Which biaxial strain in the (11-20) plane gives In5As3P2 (R3m) a mean nearest-neighbour distance of 2.609 Å, within 0.001 Å? We address this with GFN1-xTB calculations in tblite 0.8.0. Calculations are available only at -1.5, -0.75, 0, +0.75 and +1.5 %.

Our first run uses 0 % and returns 2.597 Å. The current result is too low. It is known that stretching a crystal usually moves its atoms apart. This points to +0.75 %, which yields 2.603 Å. We draw a straight line through the last two results. It reaches the target at about +1.50 %. At +1.5 %, the nearest option, we obtain 2.609 Å. This agrees with the target within the tolerance, and the search ends.